## Finding the biaxial strain in the (001) plane that gives CuAu3Sn4 (C2/m) a chosen density

The task is to find the biaxial strain in the (001) plane that brings the density of CuAu3Sn4 (C2/m) to 11.09 g/cm³, within 0.01 g/cm³. Each run is a PET-OMAD-S calculation in UPET 0.3.1. Runs are available only at -3, -2, -1 and 0 %.

The starting point is 0 %. There the value is 10.94 g/cm³. So far the value is too low. We know that stretching a crystal usually lowers its density. The search therefore moves to −1 %. The result is 11.02 g/cm³. Draw a straight line through the last two results. It meets the target near −1.9 %. We run the nearest setting, −2 %, and get 11.10 g/cm³. This falls within the tolerance. No further runs are needed.